Calculations with PBE0@PBE in GPAW 26.7.0 are used to search 10 films with (100) faces for an ionisation energy of 5.553 eV, within 0.100 eV. One candidate is calculated at a time. The calculations were performed on structures that had been relaxed beforehand with PBE.

The candidates and their band gap, as obtained in earlier calculations, are listed in the table below.

```
candidate       crystal structure    film  band gap (eV)
ZrHfO4(100)                  P2_1  15.3 Å           6.09
MgZnO2(100)                Pmn2_1   5.0 Å           4.67
SiGeN2O(100)                 P2_1   4.8 Å           4.81
Na3PSe4(100)              P-42_1c  11.1 Å           3.17
YClO(100)                  P4/nmm   9.8 Å           6.47
SrCaH4(100)                Pmn2_1   9.3 Å           4.80
Ge4Se5S3(100)                  C2   5.1 Å           2.99
AlNO4(100)                    I-4   6.9 Å           5.15
SnPbSe2(100)               P4/nmm   4.3 Å           2.54
NbSi2BiO8(100)              I-4m2   6.9 Å           4.46
```

The selection relies on a trend seen in earlier results for films with (100) faces: those with a larger band gap mostly have a higher ionisation energy.

Starting with AlNO4(100), the calculation yields an ionisation energy of 8.738 eV. Since the result exceeds the target, the next candidate should have a smaller band gap. This is Ge4Se5S3(100) (2.99 eV), which gives 6.787 eV. The result lies above the target, so SnPbSe2(100) is taken next because of its smaller band gap of 2.54 eV. It gives 5.521 eV. The search is therefore complete, with this crystal as the result after three runs.